Finding the biaxial strain in the (0001) plane that gives Y2O3 (P-3m1) a chosen birefringence

We want the birefringence of Y2O3 (P-3m1) to come to -0.025, give or take 0.001, by changing the biaxial strain in the (0001) plane. Each run is a calculation with PBEsol in VASP. Only the following settings are available for runs: 0, +0.8, +1.6 and +2.4 %.

Starting at 0 %, we find -0.042. An initial calculation at the limit of the range gave a value below the target. Only settings in one direction are therefore left, and +0.8 % follows with -0.034. Drawing a straight line through the last two results, we expect the target near +1.70 %. We run at +1.6 %, the closest setting available, and obtain -0.026. We have reached the target of -0.025 within the tolerance, which ends the search.